Which of 11 point defects in crystals that contain selenium has a change in volume per atom of 3.7 %, within 0.2 %, is determined by calculating the change in volume per atom of one candidate at a time with PBE+D3(BJ) in GPAW 26.7.0.

The table below lists the distance to the site's neighbours of each candidate, taken from earlier calculations.

| candidate | crystal structure | defect | mean distance to neighbours (Å) |
|---|---|---|---|
| Mo2Se3S | P3m1 | Re-doped, cell of 24 atoms | 2.515 |
| NbWSe4 | P-6m2 | Mo-doped, cell of 24 atoms | 2.544 |
| TaSnSe4 | P-3m1 | I-doped, cell of 24 atoms | 3.014 |
| Ga3InSe4 | P3m1 | Cd-doped, cell of 48 atoms | 2.607 |
| V2SeS3 | P3m1 | Te-doped, cell of 24 atoms | 2.670 |
| GaSe | P6_3mc | 12.5% Fe | 2.274 |
| Ga4Se3S | P3m1 | 8.33% I | 2.784 |
| ZrSe2 | CdI2 type | 12.5% Sb | 2.910 |
| Ga7InSe8 | Pm | 6.25% Cl | 2.753 |
| WMoSe3S | P3m1 | 16.7% Nb | 2.555 |
| Ga4TeSe3 | P3m1 | I-doped, +2.4% biaxial strain in the (0001) plane, cell of 32 atoms | 2.833 |

Among point defects in crystals that contain selenium, a larger distance to the site's neighbours has in earlier results mostly gone with a larger change in volume per atom, and the choice is made accordingly.

1. WMoSe3S with 16.7% Nb is calculated first. Its change in volume per atom is 0.2 %.
2. This is below the target, so a crystal with a larger distance to the site's neighbours is taken next: ZrSe2 with 12.5% Sb, with a distance to the site's neighbours of 2.910 Å. It gives -0.7 %.
3. The value for ZrSe2 with 12.5% Sb runs counter to the rule of thumb and moves away from the target. Factors other than the distance to the site's neighbours evidently contribute, and further candidates are examined. Since the value falls short of the target, the search moves to a larger distance to the site's neighbours and takes I-doped TaSnSe4 (3.014 Å). Its result is 3.8 %.

The value is within the tolerance of the target, so this is the crystal that was looked for, and three runs were needed.